Runs at different values of the pressure were performed with Tersoff in LAMMPS in order to bring the mean nearest-neighbour distance of SiGe (P3m1) to 2.351 Å, within 0.002 Å. Runs are possible at 0, 1, 2 and 4 GPa only, and no other settings were considered.

Starting at 0 GPa, the calculation yields 2.385 Å.
The last value was found to be too high. This points to the side of 2 GPa, because pressure usually brings the atoms closer together, and a value of 2.368 Å was obtained with that setting.
A straight line through the last two results reaches the target at about 4.0 GPa. The nearest available setting, 4 GPa, gives 2.352 Å.
Since the deviation from 2.351 Å is within the tolerance, this setting was accepted and the search was terminated after three runs.